At which strain along [11-20] under uniaxial stress does the density of Al2Ga3Sb5 (R3m) come to 4.790 g/cm³, within 0.005 g/cm³? Calculations with MACE-MPA-0 in MACE 0.3.16 give the answer. Keep in mind that runs exist for -1.5, 0, +1.5 and +3 % only.

At +1.5 %, the first run gives 4.819 g/cm³. Given that the value is too high and that stretching a crystal usually lowers its density, the appropriate next setting is +3 %. It yields 4.788 g/cm³. That is close enough to the target of 4.790 g/cm³, and the search ends after two runs. Interpolation between the runs places an exact 4.790 g/cm³ at about +2.90 %.